So here's the problem: for AlGePbH (P3m1), what strain along [0001] under uniaxial stress gives a volume per atom of 18.158 Å³, to within 0.020 Å³? We'll work it out with PBEsol calculations in GPAW. We can only run the calculation at a fixed set of settings, namely -1.5, 0, +1.5 and +3 %.

So first we try +3 %. That gives 18.632 Å³.

The current value is too high. It is known that stretching a crystal usually gives it more volume. Following that, the next setting is 0 %, with a result of 18.322 Å³.

A linear estimate from the last two points puts the target near -1.6 %. So we go to -1.5 %, the closest available setting, and get 18.165 Å³.

This result is within the tolerance, which ends the search.